Among 13 crystals of three elements, we look for one whose mean nearest-neighbour distance lies within 0.030 Å of 2.602 Å. The calculations use GPAW at the LDA level, one candidate at a time.

Each candidate's mean atomic mass has already been determined and is shown in the following table.

```
candidate     structure  mean atomic mass (u)
LuInCu2         Heusler                   104
Ba2PI              R-3m                   108
Mo2Te3Se           P3m1                   109
Sc3PbB            Pm-3m                    71
AlNiCu     half-Heusler                    50
Fe2CoGe           F-43m                    61
LuB2C2           P4/mbm                    44
Al2HgC2           P-3m1                    56
NiPdGe2          Pmn2_1                    78
MnPdSb     half-Heusler                    94
Ti2SiGe3           P3m1                    57
ZrSnTe4           P-3m1                   120
AgAu2Sn           P-6m2                   155
```

In earlier results for crystals of three elements, crystals whose mean atomic mass is higher mostly have a mean nearest-neighbour distance that is larger as well. This trend steers the search.

We begin with AlNiCu, which gives 2.353 Å. As the value falls short of the target, a crystal with a higher mean atomic mass is chosen next. This is Sc3PbB, at 71 u, and the result is 2.476 Å. The last two results, joined by a straight line, indicate a mean atomic mass of around 93 u. The closest candidate still available is MnPdSb (94 u). Its result is 2.620 Å. This is the crystal the search was looking for, so it ends here.